Screening crystals of space group R-3c for a target transverse speed of sound

Calculations with MACE-MPA-0 in MACE 0.3.16, done for one candidate at a time, are used to find which of 9 crystals of space group R-3c has a transverse speed of sound of 2.4 km/s, within 0.1 km/s. Known values of volume per atom, from earlier calculations, are collected in the table below for all candidates.

```
candidate  volume per atom (Å³)
ScBS3                    19.271
AlInS3                   19.691
MgOsO3                   10.602
Sr3CaPtO6                14.736
AlInO3                   10.255
AlInSe3                  23.478
Cs6I4O                   51.531
LuScO3                   13.502
MgCO3                     9.663
```

Among crystals of space group R-3c, a larger volume per atom has mostly gone with a lower transverse speed of sound in earlier results, and the search uses this as a guide. A first calculation, for MgCO3, yields a transverse speed of sound of 4.6 km/s. This is too high, so a crystal with a larger volume per atom comes next: Cs6I4O, whose volume per atom is 51.531 Å³. It gives 1.1 km/s. With the value below the target, AlInSe3 is tried next for its smaller volume per atom of 23.478 Å³. The result is 1.5 km/s. For MgOsO3, chosen for its smaller volume per atom of 10.602 Å³ after a result that was too low, the calculation gives 2.4 km/s. The target of 2.4 km/s is met within the tolerance by this crystal, and no further candidates are needed.